Tuning the density of Ni4SiGe3 (Pm) by varying the biaxial strain in the (100) plane

Search over biaxial strain in the (100) plane for Ni4SiGe3 (Pm), target density 7.905 g/cm³ within 0.007 g/cm³, using PET-OMAD-S in UPET 0.3.1. Only -2.4, -1.6, -0.8 and 0 % are available as settings.

First run at 0 %: 7.808 g/cm³. The value is too low. Since stretching a crystal usually lowers its density, the next setting is −1.6 %, which gives 7.906 g/cm³. This lies within tolerance. No further runs are needed.